**Crystals that contain chlorine screened for a given band gap**

The aim was to find which of 14 crystals that contain chlorine had a band gap of 5.5 eV, within 0.2 eV. The band gap was calculated for one candidate at a time with G0W0@PBE in VASP 6.6.1. Relaxation of the structures had been done with PBE, ahead of the calculations listed here. Each candidate's mean atomic mass, known beforehand, is given in the table below.

| candidate | mean atomic mass (u) |
|---|---|
| Li4BrCl3 (Pm-3m) | 26.75 |
| Rb2SnCl6 (Fm-3m) | 55.82 |
| LaYCl6 (P-6) | 55.06 |
| MgZnCl4 (Cmmm) | 38.58 |
| Na3LiBr2Cl2 (Cmm2) | 38.33 |
| NaLiCl2 (P4/mmm) | 25.21 |
| Rb2TeCl6 (Fm-3m) | 56.80 |
| ScAlCl6 (R-3) | 35.58 |
| Cs3BrCl2 (P-3m1) | 91.59 |
| RbCdCl3 (cubic perovskite) | 60.85 |
| AgCl (rock salt) | 71.66 |
| CsRbClF (P4mm) | 68.21 |
| Rb2SnBr3Cl3 (Fmm2) | 70.63 |
| TlCl (zinc blende) | 119.91 |

Among crystals that contain chlorine, earlier results had shown that the band gap was mostly smaller where the mean atomic mass was higher. The candidates were picked with this in mind.

The search began with AgCl, which gave 2.2 eV.

Since the value fell short of the target, NaLiCl2, with its lower mean atomic mass of 25.21 u, was taken next, giving 8.1 eV.

Drawing a straight line through the last two results gave a mean atomic mass of about 45.68 u. MgZnCl4, at 38.58 u, was closest among those left and gave 5.6 eV.

Its result matched 5.5 eV within the tolerance, which made it the crystal looked for.